Calculations with PBE in the unnamed code, one candidate at a time, should find which of 10 point defects in crystals that contain boron has a maximum gap near the Fermi level of 0.67 eV within 0.10 eV.

The table below lists the distance to the site's neighbours of every candidate, taken from earlier calculations.

```
candidate,crystal structure,defect,mean distance to neighbours (Å)
Al3BN4,Cmc2_1,"Zn-doped, cell of 48 atoms",1.989
AlGaBAs3,P3m1,"Si-doped, cell of 54 atoms",2.378
AlB2P3,Cmc2_1,"Hg-doped, cell of 72 atoms",2.472
BP,I-4m2,"Be-doped, +1.5% biaxial strain in the (001) plane, cell of 32 atoms",2.070
AlGaB4N6,Cm,"Zn-doped, cell of 72 atoms",1.891
AlBAs2,P-4m2,6.25% Si,2.428
AlBP2,P3m1,"Sc-doped, cell of 36 atoms",2.425
AlGa2B2N5,Imm2,"C-doped, cell of 50 atoms",1.618
B2Te5,I4/m,"Si-doped, cell of 28 atoms",2.562
ScB3O6,C2,"Pb-doped, cell of 40 atoms",2.376
```

Earlier results for point defects in crystals that contain boron show that those with a larger distance to the site's neighbours mostly have a smaller maximum gap near the Fermi level, and this guides the choice of the next candidate.

The first candidate, Pb-doped ScB3O6, gives 3.10 eV.

Since the value is too high, we choose Si-doped B2Te5, with a larger distance to the site's neighbours of 2.562 Å. The calculation gives 0.66 eV.

This value meets the target of 0.67 eV, so the search has found its crystal.